CaGaGeH (P3m1): setting the density by share of Ca replaced by Sr

Using VASP with revPBE+D3(BJ), runs for CaGaGeH (P3m1) at different values of share of Ca replaced by Sr are made until the density comes within 0.040 g/cm³ of 5.033 g/cm³. Available settings for the runs: 0, 33.3, 66.7 and 100 %, and no others.

Run 1, at 0 %, comes out at 4.529 g/cm³. With the starting run at the edge of the range and its value too low, all remaining candidates lie on one side. Result for 33.3 %: 4.747 g/cm³.

Fitting a straight line to the last pair of runs points to about 77 %. At 66.7 %, the nearest setting on offer, the result is 4.952 g/cm³. Going further in the same direction, to 100 %, gives 5.146 g/cm³, since the last step did not go far enough. Outcome: nothing within tolerance. Results for the neighbouring settings 66.7 % and 100 % lie on either side of 5.033 g/cm³. 66.7 % comes closest with 4.952 g/cm³, and a straight line between the two reaches the target at about 81 %.